This entry searches 12 crystals that contain indium for an estimated Vickers hardness of 4.24 GPa within 0.08 GPa. Each candidate is calculated in turn with PET-OMat-S+D3(BJ) in UPET 0.3.1.

Known formation energy of the candidates, from earlier calculations:

```
candidate      structure  formation energy (eV/atom)
In4SbP3            P-43m                     -0.1094
Ga4In3Sb7            R3m                     -0.0423
Al2Ga9InN12         P31m                     -0.7171
In2AsP            Pmn2_1                     -0.1726
Ga2InAs3            P3m1                     -0.2236
InAs         zinc blende                     -0.1662
AlInSbAs              Pm                     -0.1268
AlIn2As2P          I-4m2                     -0.2460
Al3In3As2P4           Cm                     -0.3336
InP                 R-3m                     -0.1088
AlGa2In2P5            C2                     -0.3355
In4BSb3As2            Cm                      0.0731
```

Among crystals that contain indium, a higher formation energy has mostly gone with a lower estimated Vickers hardness in earlier results. The choice of the next candidate relies on this, within crystals that contain indium only.

A first calculation for AlIn2As2P yields 4.53 GPa.

Above target, so a higher formation energy is needed. Ga2InAs3, at -0.2236 eV/atom, gives 4.65 GPa.

Ga2InAs3 does not follow the rule of thumb, and the formation energy evidently is not all that matters. The search goes on. The next candidate, In2AsP, has a higher formation energy of -0.1726 eV/atom and gives 4.26 GPa.

This matches the target of 4.24 GPa within the tolerance, so the crystal is the one looked for.